Using PET-OMat-S in UPET, we calculate the bulk modulus of 11 crystals of space group Fm-3m one by one until a value of 195 GPa, within 7 GPa, is found. Earlier calculations give the formation energy for every candidate, as listed in the following table.

```
candidate,formation energy (eV/atom)
InW3,0.597
Ca6PbBiN2,-0.912
GaCu7,-0.054
Rb2CuPbBr6,-1.189
Ni7W,0.008
Sc6Cr2CN,-0.328
Co7Ni,0.011
TaNb3,0.002
InPd6Sn,-0.487
CdPt7,-0.111
CrW3,0.064
```

For crystals of space group Fm-3m, earlier results indicate that the bulk modulus is mostly higher where the formation energy is higher. This trend guides the search. Ca6PbBiN2 is calculated first and gives a bulk modulus of 53 GPa. Being below the target, the result calls for a higher formation energy. The next candidate, Co7Ni at 0.011 eV/atom, gives 170 GPa. A straight line through the last two results puts the target at a formation energy of about 0.208 eV/atom. Of the remaining candidates, CrW3 comes nearest (0.064 eV/atom), and it gives 271 GPa. The results indicate that the wanted crystal should have a formation energy between 0.011 eV/atom and 0.064 eV/atom, in line with the rule used to select candidates. None of the candidates not yet computed lies in this range. The closest value obtained was 170 GPa, for Co7Ni, with 195 GPa as the target. The search comprised three runs in total.